Setting biaxial strain in the (11-20) plane for a target mean nearest-neighbour distance in Li2TaNbO6 (R-3)

Which biaxial strain in the (11-20) plane gives Li2TaNbO6 (R-3) a mean nearest-neighbour distance of 1.98 Å? The tolerance is 0.01 Å. Runs with PBE in VASP settle this. Each run must use one of the settings -4.5, -3, -1.5 and 0 %.

Starting at 0 % gives a value of 2.00 Å. The value so far is too high. It is known that stretching a crystal usually moves its atoms apart. The next setting is chosen on the side this points to. That setting is -3 %. It gives 1.95 Å. By a linear estimate, the target lies near -1.2 %. The next run uses -1.5 %, which is nearest. It gives 1.98 Å. The target is met at -1.5 %. The value there is 1.98 Å. The search used three runs.